The search looked for a change in volume per atom of 1.92 %, within 0.20 %, among 16 bismuth-doped crystals. Each candidate was calculated in turn in GPAW at the PBE level.

Below, each candidate is listed with its distance to the site's neighbours, taken from earlier calculations.

| candidate | crystal structure | defect | mean distance to neighbours (Å) |
|---|---|---|---|
| SnPb2TeS2 | P3m1 | Bi-doped, cell of 24 atoms | 3.1593 |
| ZrTiSi2 | Pmn2_1 | Bi-doped, cell of 32 atoms | 2.8289 |
| SiGe5N8 | I-4 | Bi-doped, cell of 28 atoms | 2.1672 |
| Si4Ge3C | Amm2 | Bi-doped, cell of 32 atoms | 2.7217 |
| ZnTe | zinc blende | Bi-doped, cell of 32 atoms | 2.6786 |
| Ni2SiO4 | spinel | Bi-doped, cell of 28 atoms | 2.3149 |
| NbSiC2 | P6_3mc | Bi-doped, cell of 32 atoms | 2.3149 |
| ZnCu5Te2S4 | P3m1 | Bi-doped, cell of 36 atoms | 2.7244 |
| ZrCo6Ge6 | P6/mmm | Bi-doped, cell of 39 atoms | 2.5758 |
| SbAs4 | C2/m | Bi-doped, cell of 30 atoms | 3.1072 |
| TiPtGe | half-Heusler | Bi-doped, cell of 24 atoms | 2.7161 |
| MgZnO2 | P4/mmm | Bi-doped, +3% biaxial strain in the (001) plane, cell of 32 atoms | 2.3364 |
| Si5Ge3SnC3 | P3m1 | Bi-doped, cell of 36 atoms | 2.6006 |
| Zr4Pt3RuSi4 | Pm | Bi-doped, cell of 24 atoms | 2.8611 |
| GeSn | zinc blende | Bi-doped, cell of 32 atoms | 2.8099 |
| SiSn | P3m1 | Bi-doped, cell of 24 atoms | 2.7466 |

The choice of candidates followed earlier results for bismuth-doped crystals, in which a larger distance to the site's neighbours mostly came with a smaller change in volume per atom.

Bi-doped SiGe5N8 was calculated first. Its change in volume per atom was 4.85 %.

Since the value exceeded the target, the next candidate was Bi-doped Si5Ge3SnC3, with a larger distance to the site's neighbours of 2.6006 Å. Its result was 2.02 %.

The crystal therefore met the requirement, and the search stopped here.